Which of 12 crystals of three elements has a formation energy of −2.290 eV/atom, within 0.060 eV/atom? I worked through them one at a time with PBE calculations in Quantum ESPRESSO 7.5.

The table below lists the volume per atom of every candidate, as known from earlier calculations.

| candidate | structure | volume per atom (Å³) |
|---|---|---|
| Ga2AsP | P3m1 | 22.2 |
| YVSi2 | Pmc2_1 | 17.4 |
| CuAuSn | I4/mmm | 18.7 |
| InRu2W | Heusler | 15.8 |
| HgPbSe2 | R-3m | 27.0 |
| In7Sb4P3 | Imm2 | 32.0 |
| LiNiO2 | I4_1/amd | 8.4 |
| ZrTiGe2 | P4/mmm | 19.2 |
| Ta3VP4 | Pmm2 | 15.4 |
| Mg3ZnO4 | Cm | 12.2 |
| Zn4BeS5 | I-4m2 | 18.9 |
| ZnSn2O5 | Cmcm | 13.6 |

Earlier results for crystals of three elements suggest that the formation energy is mostly higher when the volume per atom is larger. That guided my choice. First I calculated InRu2W and got 0.159 eV/atom. With the value too high, the next candidate is Mg3ZnO4, with a smaller volume per atom (12.2 Å³). It yields −2.326 eV/atom. So this is the crystal I was looking for.